We search among 12 films that contain tungsten for one with a surface energy of 1.39 J/m² within 0.07 J/m², computing one candidate after the other with PBE in CP2K. For each candidate, the table gives the mean nearest-neighbour distance known from earlier calculations.

| candidate | crystal structure | film | mean nearest-neighbour distance (Å) |
|---|---|---|---|
| WMo(001) | Imma | 17.8 Å | 2.71 |
| W2Si3Ge(010) | Amm2 | 9.2 Å | 2.54 |
| TiWN2(10-10) | P-3m1 | 9.8 Å | 2.05 |
| WMo2(001) | Fmmm | 6.7 Å | 2.68 |
| V2WGe6(001) | C222 | 13.3 Å | 2.55 |
| CrW4(0001) | R-3m | 9.0 Å | 2.56 |
| TiRh2W(110) | P4/mmm | 3.9 Å | 2.54 |
| WSi2(0001) | P6_422 | 4.4 Å | 2.54 |
| TaWSi4(010) | Cmmm | 8.0 Å | 2.55 |
| TiWO4(100) | Cmmm | 13.3 Å | 1.92 |
| TiW2(001) | Fmmm | 20.0 Å | 2.71 |
| WP2(010) | Cmc2_1 | 16.6 Å | 2.29 |

To choose candidates, we use a trend from earlier results: among films that contain tungsten, a larger mean nearest-neighbour distance mostly comes with a higher surface energy.

The first candidate is WSi2(0001), and its surface energy comes out as 2.11 J/m². The value lies above the target, so the next candidate has a smaller mean nearest-neighbour distance: WP2(010) at 2.29 Å, giving 1.43 J/m². With this the target 1.39 J/m² is reached, and this crystal is our answer. The search uses two runs.